The aim of this search is to find the biaxial strain in the (001) plane at which the mean nearest-neighbour distance of GeSn (zinc blende) reaches 2.631 Å, within 0.002 Å. Each run is a PBEsol calculation in Quantum ESPRESSO. The set of settings for which runs can be carried out is fixed to -1.6, -0.8, 0, +0.8 and +1.6 %.

The search starts at 0 %, where the result is 2.645 Å. The next setting follows from the fact that stretching a crystal usually moves its atoms apart. Since the value so far is too high, the run is made at -1.6 %, and the result is 2.630 Å.

This value matches 2.631 Å within the tolerance, which ends the search. An interpolation between the runs puts the point of exactly 2.631 Å at about -1.493 %.